This search looks for the biaxial strain in the (100) plane at which ScGaIn2N4 (I-4) has a band gap of 1.40 eV, within 0.01 eV. Each run uses PBEsol in Quantum ESPRESSO. Runs are available only at 0, +0.8, +1.6 and +2.4 %.

The search starts at +0.8 %. The result is 1.48 eV. The result is too high. To learn the direction, a second run is made at +1.6 %. It gives 1.42 eV. The direction was right, and the step was too small. At +2.4 %, further on, the result is 1.36 eV. The settings +1.6 % and +2.4 % are neighbours. The target of 1.40 eV lies between their results. Neither result is within the tolerance. The closer one is +1.6 %, with 1.42 eV. A straight line between the two results reaches the target at about +1.87 %.